# Tuning the lattice parameter c of Hf2TeSe3 (P-3m1) through the share of Hf replaced by Nb

At which share of Hf replaced by Nb does the lattice parameter c of Hf2TeSe3 (P-3m1) reach 6.4180 Å, within 0.0004 Å? We answer this with r2SCAN+D3(BJ) calculations in VASP. Runs can be carried out at 0, 8.33, 12.5 and 25 % but not in between or beyond these settings.

We start at 8.33 %, which gives 6.4222 Å. The value is above the target. One run alone cannot tell us the direction, so we try 25 % next and obtain 6.4180 Å. This is close enough to the target of 6.4180 Å, within the tolerance, and the search ends after two runs.